Using optB88-vdW in CP2K, we looked for the biaxial strain in the (001) plane at which the band gap of Cs2NaInCl6 (Fm-3m) comes to 2.81 eV, allowing a deviation of 0.01 eV. Calculations are available only at -1.6, -0.8, 0, +0.8 and +1.6 %, so the answer is limited to these settings.

A first calculation at 0 % yields 2.87 eV.

The value is above the target, but a single run gives no direction, so we tried +1.6 % next and obtained 2.81 eV. The result falls within the tolerance, so no further runs are needed. In total the search took two runs.